## Determination of the biaxial strain in the (001) plane that sets the mean nearest-neighbour distance of Y3In5N8 (Cmm2)

The aim is to find the biaxial strain in the (001) plane at which Y3In5N8 (Cmm2) has a mean nearest-neighbour distance of 2.300 Å, within 0.002 Å. The mean nearest-neighbour distance is calculated with LDA in Quantum ESPRESSO 7.5. The settings at which a run can be performed are -2.4, -1.2, 0, +1.2 and +2.4 %, and no intermediate values are available.

A first calculation at 0 % gives 2.307 Å. The current value is too high. Since stretching a crystal usually moves its atoms apart, the next run moves to -1.2 %, which gives 2.300 Å. The result matches 2.300 Å within the tolerance. The search ends here.